# Searching among films that contain gallium for a crystal with a chosen electron affinity

This search looks among 11 films that contain gallium for an electron affinity of 4.288 eV within 0.040 eV. Each candidate is calculated in turn with PBEsol in Quantum ESPRESSO 7.5.

Each candidate's band gap, taken from earlier calculations, appears in the following table.

```
candidate            crystal structure    film  band gap (eV)
GaInBAs3(11-20)                   P3m1   5.8 Å            0.4
GaP(110)                   zinc blende   5.8 Å            0.3
Ga2InP3(11-20)                    P3m1   3.9 Å            1.8
GaCuSe2(110)                     I-42d   5.9 Å            0.6
Ga5SbAs2P2(010)                     Cm   4.0 Å            1.5
ZnGaPS(11-20)                      R3m   5.7 Å            1.1
Ga2In3Sb2As3(11-20)                R3m   4.3 Å            1.3
AlGaInP3(11-20)                   P3m1   7.9 Å            1.3
Al3Ga2InAs6(010)                    Cm  12.2 Å            0.9
Al2GaN3(11-20)                   P-3m1   8.7 Å            0.6
ScGaN2(11-20)                     R-3m   9.3 Å            1.2
```

For films that contain gallium, earlier results indicate that electron affinity mostly falls where band gap is larger. The search uses this to pick candidates.

1. A first calculation on AlGaInP3(11-20) yields 4.193 eV.
2. Since the result is too low, ScGaN2(11-20) is chosen next for its smaller band gap of 1.2 eV, and it gives 2.891 eV.
3. That is further from the target than before, so the band gap of ScGaN2(11-20) did not predict it well. The search continues. Since the result is too low, GaInBAs3(11-20) is chosen next for its smaller band gap of 0.4 eV, and it gives 4.261 eV.

This crystal is the one that was looked for, and the search ends here.